# Search over biaxial strain in the (010) plane for a chosen density of Si4Ge3Sn2C3 (Cm)

The target was a density of 4.723 g/cm³ for Si4Ge3Sn2C3 (Cm), within 0.020 g/cm³, reached by varying the biaxial strain in the (010) plane. The calculations used r2SCAN in VASP. Runs were possible only at -2.4, -1.2, 0, +1.2 and +2.4 %.

The search started at 0 %, which gave 4.885 g/cm³. It is known that stretching a crystal usually lowers its density. Because the current value was too high, +1.2 % was chosen next. It gave 4.805 g/cm³.

A linear estimate from the last two runs put the target near +2.4 %. The run at +2.4 %, the closest setting available, gave 4.719 g/cm³. As this lay within the tolerance, the search stopped here, having used three runs.

For reference, each run is listed below in order of execution.

```
strain (%)  density (g/cm³)
0                     4.885
1.2                   4.805
2.4                   4.719
```